## Pressure and the lattice parameter c of PbO2 (rutile)

The task is to find the pressure that brings the lattice parameter c of PbO2 (rutile) to 3.4819 Å. A deviation of up to 0.0006 Å is accepted. We use WC in SIESTA. We can compute results at 0, 1.5, 3 and 6 GPa, and at no other setting.

The search begins at 0 GPa, with a result of 3.4878 Å.

A value that is too high calls for a change of setting. Since pressure usually shortens the lattice parameters, the change went toward 3 GPa. This gave 3.4817 Å.

The value falls within the tolerance. The search took two runs in all.

An interpolation between the runs gives about 2.90 GPa for exactly 3.4819 Å.